The question was which of 9 crystals that contain fluorine has a minimum direct gap of 6.937 eV, to within 0.200 eV. I calculated the minimum direct gap for one candidate at a time with r2SCAN in GPAW 26.7.0. I should mention that the crystal structures were relaxed beforehand with PBEsol, not with the method used here. The mean atomic mass of every candidate is already known and is listed below.

| candidate | mean atomic mass (u) |
|---|---|
| K2PtF6 (P-3m1) | 43.03 |
| MoF3 (R-3c) | 38.24 |
| GeF2 (P2_12_12_1) | 36.88 |
| CsBrF6 (R-3) | 40.85 |
| ScHF2 (P4/mmm) | 20.99 |
| LiPF6 (R-3) | 18.99 |
| LaMg2Te3F (P-6m2) | 84.19 |
| K2GeF6 (P-3m1) | 29.42 |
| Na3InF6 (Fm-3m) | 29.78 |

I chose candidates with one trend in mind: in earlier results for crystals that contain fluorine, those with a higher mean atomic mass tend to have a smaller minimum direct gap.

Na3InF6 was calculated first and gave a minimum direct gap of 5.717 eV.

The value falls short, which calls for a lower mean atomic mass. LiPF6, with 18.99 u, gave 8.945 eV.

A linear estimate based on the last two runs points to a mean atomic mass of about 25.70 u, so I took K2GeF6, whose mean atomic mass of 29.42 u is the nearest remaining. It gave 6.992 eV.

So this is the crystal in question, and the search ended after three runs.